It was to be found at which biaxial strain in the (001) plane the volume per atom of Ti2SiGe (C2/m) comes to 15.23 Å³, within 0.03 Å³. For this, calculations were run with PBEsol in GPAW 26.7.0. Calculations are restricted to the settings -1, 0, +1 and +2 %, and no others can be run.

The search was started at 0 %, where 14.89 Å³ was obtained.

It is known that stretching a crystal usually gives it more volume. With the current value too low, the search was therefore moved to +2 %, where 15.24 Å³ was found. This agrees with the target of 15.23 Å³ within the tolerance. In total, two runs were made.